### Target band gap in crystals of space group P3m1 that contain iodine

The aim is to find which of 14 crystals of space group P3m1 that contain iodine has a band gap of 1.802 eV, within 0.100 eV. The band gap is calculated for one candidate at a time with r2SCAN in VASP 6.6.1. All structures had previously been relaxed with rev-vdW-DF2. Each candidate's mean atomic mass is known beforehand and is given in the table below.

| candidate | mean atomic mass (u) |
|---|---|
| CaPb2I6 | 135 |
| Mn2PI | 67 |
| Sr3SnI8 | 116 |
| Ba3SnI8 | 129 |
| CdPb2I6 | 143 |
| Ge3SnI8 | 113 |
| Pb3As4P2I4 | 115 |
| Cd2PI | 96 |
| SiBiI | 121 |
| Ca3SnI8 | 105 |
| HgPb2I6 | 153 |
| SiAsI | 77 |
| SnPb3I8 | 146 |
| AuBIN | 87 |

For crystals of space group P3m1 that contain iodine, earlier results link a higher mean atomic mass with a larger band gap in most cases. Candidates are picked on that basis. The first candidate is Cd2PI, with a band gap of 0.427 eV. The result is too low, so the next candidate has a higher mean atomic mass: Ba3SnI8, at 129 u. It gives 1.857 eV. This is within the tolerance. The search ends after two runs with this crystal.